Tuning the density of HfSiC2 (P6_3mc) by biaxial strain in the (0001) plane

At which biaxial strain in the (0001) plane does the density of HfSiC2 (P6_3mc) come to 7.283 g/cm³, within 0.007 g/cm³? The question is addressed by calculations with PET-OMAD-S, carried out in UPET 0.3.1. Because the runs were restricted to 0, +0.5, +1 and +1.5 %, intermediate settings are not considered here.

The search begins at 0 %, where the result is 7.332 g/cm³. It is known that stretching a crystal usually lowers its density. With the current value too high, the search therefore continues at +0.5 %, where the result is 7.282 g/cm³. This lies within the tolerance, and the search ends. By interpolation between the runs, the value of exactly 7.283 g/cm³ corresponds to about +0.490 %.